Goal: a lattice parameter a of 3.266 Å for TaNbP2 (P-6m2), within 0.005 Å, by choice of pressure. The runs are done with r2SCAN+rVV10 in the unnamed code. Only the settings 0, 4, 8 and 16 GPa are available for runs.

We start at 0 GPa and obtain 3.315 Å. So far the result is too high. We know that pressure usually shortens the lattice parameters. This points to 8 GPa as the next setting, which gives 3.264 Å. This meets the target of 3.266 Å within the tolerance, and the search stops. Interpolated between the runs, 3.266 Å corresponds to about 7.69 GPa.